Target: a lattice parameter a of 5.628 Å for K4ZnAs2 (R-3m), within 0.010 Å. Setting: pressure. Method: SevenNet-0 in SevenNet 0.13.0. Calculations are available only at 0, 0.5, 1 and 1.5 GPa.

The search begins at 0 GPa, with a result of 5.839 Å. The value so far is too high. Since pressure usually shortens the lattice parameters, the next run uses 0.5 GPa. It gives 5.685 Å.

The value moved the right way but not far enough. Going on to 1 GPa gives 5.630 Å. This is within the tolerance of the target, so the search stops.